The question is which pressure gives LuGaSn (Imma) a lattice parameter b of 6.182 Å, to within 0.020 Å. I answered it with PBE+D3(BJ) calculations in CP2K. Runs are only available at 0, 1.5, 3 and 4.5 GPa.

Starting at 0 GPa: 6.663 Å. Pressure usually shortens the lattice parameters. With the current value too high, that points to 3 GPa, and the run there gives 6.480 Å. That moved the right way but too little. At 4.5 GPa I get 6.183 Å. 4.5 GPa does it, with 6.183 Å against the target of 6.182 Å. Total: three runs.